### Finding the biaxial strain in its plane that gives MgCdCl4 (single layer) a target ionisation energy

We want the ionisation energy of MgCdCl4 (single layer) to come to 8.35 eV, give or take 0.01 eV, and we look for the biaxial strain in its plane that does this. Each run is an r2SCAN+D3(BJ) calculation in GPAW. Keep in mind that the structures were not relaxed with the same method: the relaxation was done with PBEsol. Our choice is restricted to -0.75, 0, +0.75 and +1.5 %, because these are the only settings at which a run can be done.

At 0 %, the starting point, the result is 8.29 eV. We are below the target and need a second point to find the direction. At +1.5 % the result is 8.35 eV. With this, we are within the tolerance of the target, and no further runs are needed.